So we have 12 crystals of space group C2/m to pick from. Target maximum zone-centre phonon frequency without LO shift: 689 cm⁻¹, tolerance 20 cm⁻¹. Calculations are PET-OMAD-S in UPET, one crystal at a time.

Here's the mean atomic mass of each candidate. That part is known already.

```
candidate  mean atomic mass (u)
W6C5                     105.74
CsYAl8                    43.77
HfTi2MoC4                 52.28
VW3Si6Ge2                 76.35
HfWN2                     97.59
NbW2Si6                   69.90
Y2C3N6                    27.08
Ru3WO8                    51.25
AgAuPt2                  173.75
WAs2                     111.23
LuScN2                    61.98
Ta2Nb3WC6                 74.71
```

Earlier results on crystals of space group C2/m tell us something. Mean atomic masses and maximum zone-centre phonon frequencies without LO shift mostly move in opposite directions there. A higher mean atomic mass points to a lower maximum zone-centre phonon frequency without LO shift. That guides the search. First candidate: HfWN2. Result: 603 cm⁻¹. The value is too low, so we move to a lower mean atomic mass. We take Ta2Nb3WC6 (74.71 u) and get 683 cm⁻¹. That is close enough to 689 cm⁻¹. We are done after two runs.